# Density of states near the Fermi level across crystals of the WC type: locating a target value

Which of 14 crystals of the WC type reaches a density of states near the Fermi level of 0.29 states/eV per atom, to within 0.04 states/eV per atom? Candidates are calculated in turn with RPBE in SIESTA.

The table below lists the volume per atom of every candidate, taken from earlier calculations.

| candidate | volume per atom (Å³) |
|---|---|
| InAg | 22.4 |
| TaN | 11.1 |
| AlCu | 14.0 |
| AgRu | 16.4 |
| WP | 14.9 |
| HfN | 12.3 |
| MoC | 10.5 |
| WC | 10.7 |
| TaP | 16.1 |
| SiC | 9.4 |
| MoP | 14.8 |
| CoAg | 15.3 |
| AgIr | 16.4 |
| NbN | 11.1 |

The choice is guided by earlier results for crystals of the WC type: in these, a larger volume per atom mostly comes with a higher density of states near the Fermi level. Calculation starts with AgRu, whose density of states near the Fermi level comes out at 1.02 states/eV per atom. With the result above the target, the search moves to a smaller volume per atom and takes SiC (9.4 Å³), which gives 0.29 states/eV per atom. This is the crystal that matches 0.29 states/eV per atom, found after two runs.